**Finding the thickness of a film with (11-20) faces at which AlAgS2 (P3m1) reaches a target minimum direct gap**

We sought the thickness of a film with (11-20) faces at which the minimum direct gap of AlAgS2 (P3m1) reaches 1.531 eV, within 0.010 eV, using PBEsol calculations in the unnamed code. Within this study, runs can be made at 5.2, 8.7, 12.2 and 15.7 Å and at no other setting.

The first run, at 8.7 Å, gives 1.422 eV. This is too low. Since one run does not show which direction to take, a second run was made at 5.2 Å, giving 1.135 eV. Because the previous step led away from the target, we tried 12.2 Å instead, which yields 1.489 eV. Moving further in the same direction, to 15.7 Å, yields 1.524 eV. This lies within the tolerance, and the search for 1.531 eV ended after four runs.